The question addressed is which of 8 crystals that contain chlorine has a band gap of 8.9 eV, within 0.2 eV. The band gap is calculated one candidate at a time with GLLB-SC in GPAW 26.7.0. The crystal structures had been relaxed with LDA before these calculations were made.

The following table gives the mean atomic mass, already known, for each candidate.

| candidate | structure | mean atomic mass (u) |
|---|---|---|
| Cs2TeCl6 | Fm-3m | 67.35 |
| Ba2PCl | R-3m | 85.27 |
| Rb4Ca3CdCl12 | Im-3m | 50.00 |
| RbNaPb2Cl6 | P4/mmm | 73.56 |
| Tl2TeCl6 | Fm-3m | 83.23 |
| CaClF | half-Heusler | 31.51 |
| K2BrCl | R-3m | 48.39 |
| K2ICl | R-3m | 60.14 |

Earlier results for crystals that contain chlorine show that those with a higher mean atomic mass mostly have a smaller band gap. This trend is used to guide the choice of candidates.

A first calculation was made for Cs2TeCl6, giving 3.8 eV. Since the result was too low, K2BrCl was chosen next for its lower mean atomic mass of 48.39 u. A value of 9.0 eV was obtained. With this result, the crystal sought is identified, and the search is stopped.